Which of 15 crystals of space group P-3m1 has an elastic constant C13 of 181.7 GPa, give or take 9.0 GPa? To answer this, we calculate the elastic constant C13 of one candidate after another, using SevenNet-0 in SevenNet. The table below lists the volume per atom of every candidate, taken from earlier calculations.

```
candidate,volume per atom (Å³)
Ca2PbBr6,31.89
Pb3SeS2,28.08
Sc2InN3,11.88
Ba2CaHf3O9,14.50
Cs2LiFeF6,18.33
Co3Cu2,12.73
Zn6SeSO4,12.29
Hf2TiCN2,11.32
Ti2VCN2,9.63
Sr2ZrHfS6,25.49
Na5LiF6,12.15
Na2LiFeF6,13.83
Zr3CN2,12.60
BaSr2Hf3O9,14.41
K2TiF6,15.61
```

Earlier results for crystals of space group P-3m1 show that those with a larger volume per atom mostly have a lower elastic constant C13, and we use this to guide the choice of candidates.

Our first choice is Na5LiF6. Its elastic constant C13 is 31.4 GPa.

Since we are below the target, the next candidate should have a smaller volume per atom. We choose Hf2TiCN2, whose volume per atom is 11.32 Å³, and get 237.1 GPa.

Since we are above the target, the next candidate should have a larger volume per atom. We choose Sc2InN3, whose volume per atom is 11.88 Å³, and get 104.7 GPa.

At this point the search comes to an end without finding the crystal it was meant to find. What we have learned so far, together with the guiding rule, narrows the expected volume per atom to the range from 11.32 Å³ to 11.88 Å³, but no candidate left untried has a value in that range. Of all the crystals computed, Hf2TiCN2 came closest, with 237.1 GPa.